The question is at what biaxial strain in the (0001) plane the in-plane stress of Ta2C (CdI2 type) equals 8.05 GPa, give or take 0.90 GPa. Each run is a PET-OMat-S calculation in UPET. Only a fixed set of settings can be run here: -2, -1, +1 and +2 %.

At -2 %, the result is -10.22 GPa. So far the result is too low. We know that more stretching needs more tensile stress. That points to -1 %, which gives -4.83 GPa. A straight line through the last two runs reaches the target at about +1.4 %. The nearest available setting is +1 %, which gives 4.30 GPa. The linear estimate from the last two runs is about +1.8 %. The closest available setting is +2 %, and it gives 8.24 GPa. This meets the target, and we stop.